## Candidates from crystals that contain germanium with a target mean nearest-neighbour distance

Among 10 crystals that contain germanium, a mean nearest-neighbour distance of 2.5945 Å (tolerance 0.0300 Å) is sought. Each candidate is calculated in turn with PET-OMat-S using UPET. Known values of mean atomic mass for the candidates:

| candidate | mean atomic mass (u) |
|---|---|
| VW2Si3Ge3 (I4mm) | 80 |
| Ge2Sn (C2/m) | 88 |
| GeSnN2 (R3m) | 55 |
| W5Ge3 (I4/mcm) | 142 |
| CoPtSiGe (Pm) | 89 |
| CeNi2Ge2 (I4/mmm) | 81 |
| SiGe3SnPb2C (Amm2) | 99 |
| ZnGa2GeN4 (I-42m) | 42 |
| Li2GePbS4 (C2/m) | 53 |
| GeSn2N4 (P2_1/m) | 52 |

Trend from earlier results, limited to crystals that contain germanium: higher mean atomic mass, mostly larger mean nearest-neighbour distance. Candidates are picked accordingly.

1. The first candidate is GeSn2N4, with a calculated mean nearest-neighbour distance of 1.9395 Å.
2. To bring the value up, W5Ge3 is taken next, with a higher mean atomic mass of 142 u. It gives 2.5700 Å.

The target value 2.5945 Å is met by this crystal, and the search stops.